Here is the search for an effective electron mass of 0.391 mₑ, within 0.010 mₑ, among 13 crystals that contain gallium. Each candidate was calculated in turn with r2SCAN in VASP. These calculations start from structures that had already been relaxed with PBEsol.

For each candidate, the band gap is known from previous calculations:

\begin{tabular}{lrr}
\hline
candidate & structure & band gap (eV) \\
\hline
Ga3In2As3P2 & Imm2 & 0.779 \\
GaInS2 & Pmn2\_1 & 1.643 \\
Ga3AlAs4 & R3m & 1.156 \\
Lu2GaInO6 & R3 & 3.223 \\
AlGa3B2N6 & Cm & 3.324 \\
Al3GaO6 & R3 & 5.652 \\
Al4GaSb5 & R3m & 0.989 \\
AlGa2In2As3P2 & Cm & 1.129 \\
GaBO3 & R-3c & 4.977 \\
RbGaH4 & I-4m2 & 4.346 \\
YAl2GaN4 & Pmm2 & 0.728 \\
YGa2InO6 & R3 & 3.067 \\
Ga2Tl2SeS3 & Pma2 & 0.854 \\
\hline
\end{tabular}

For crystals that contain gallium, previous results suggest that the band gap and the effective electron mass mostly rise together. Candidates with a larger band gap should therefore have a larger effective electron mass, and I chose on that basis.

I started with Ga3In2As3P2, which gave 0.062 mₑ. Since the result was too low, I moved to a crystal with a larger band gap, RbGaH4 (4.346 eV), and got 0.391 mₑ. Since this is within the tolerance, this crystal is the answer, found after two runs.